# Searching crystals of space group Immm for a wanted maximum zone-centre phonon frequency without LO shift

Which of these 14 crystals of space group Immm has a maximum zone-centre phonon frequency without LO shift of 1766.92 cm⁻¹, within 20.00 cm⁻¹? The maximum zone-centre phonon frequency without LO shift is calculated with MACE-MPA-0 in MACE 0.3.16, one candidate at a time.

From earlier calculations, the candidates have the following values of mean nearest-neighbour distance:

| candidate | mean nearest-neighbour distance (Å) |
|---|---|
| HfTi2CN2 | 2.1758 |
| Mg3Cu2O5 | 2.1121 |
| Ti5C2N3 | 2.1159 |
| LiC | 1.7094 |
| Ge5SeS4 | 2.7237 |
| Zr2HfSe6 | 2.7754 |
| ZrTiGe2S8 | 2.3880 |
| ZrTi2N3 | 2.1437 |
| PtRh2 | 2.7286 |
| HfTa2C3 | 2.2477 |
| Sc2TeS2 | 2.6401 |
| ZrHf2S6 | 2.6911 |
| Al2GaN3 | 2.0406 |
| PdPb2O3 | 2.2504 |

For crystals of space group Immm, earlier results point to a rule: a larger mean nearest-neighbour distance usually means a lower maximum zone-centre phonon frequency without LO shift. That guides the choice of candidates. The search begins with Al2GaN3, at 629.97 cm⁻¹. Too low. We move to a smaller mean nearest-neighbour distance and try LiC (1.7094 Å), which gives 1764.35 cm⁻¹. That matches the target of 1766.92 cm⁻¹, so the search ends here.